We search 11 crystals of space group Cm for one with a band gap of 1.694 eV within 0.050 eV, calculating band gap with PW91 in VASP for one candidate at a time. Crystal structures were relaxed beforehand with PBEsol.

The candidates and their known mean atomic mass:

<table>
<tr><th>candidate</th><th>mean atomic mass (u)</th></tr>
<tr><td>Al3Ga2InAs5P</td><td>61.7</td></tr>
<tr><td>Al3Ga2InAs6</td><td>65.4</td></tr>
<tr><td>GaAlAs2</td><td>61.6</td></tr>
<tr><td>Ta5CrSi3C3</td><td>89.8</td></tr>
<tr><td>Ge2Sb2Te5</td><td>114.1</td></tr>
<tr><td>AlIn4Sb2P3</td><td>82.3</td></tr>
<tr><td>HfMo2N3</td><td>68.7</td></tr>
<tr><td>HfTa5Si3C3</td><td>100.3</td></tr>
<tr><td>NbVO5</td><td>32.0</td></tr>
<tr><td>Ge4PbTe3Se2</td><td>103.8</td></tr>
<tr><td>Al2GaInSbAs5</td><td>73.5</td></tr>
</table>

Previous results for crystals of space group Cm establish a tendency for the band gap to be smaller where the mean atomic mass is higher. The search makes use of this.

Initial candidate: HfTa5Si3C3, with 0.000 eV. The value falls short of the target. NbVO5, whose mean atomic mass is lower at 32.0 u, is calculated next. It gives 1.726 eV. This crystal is therefore identified as the one sought, and no further candidates are examined.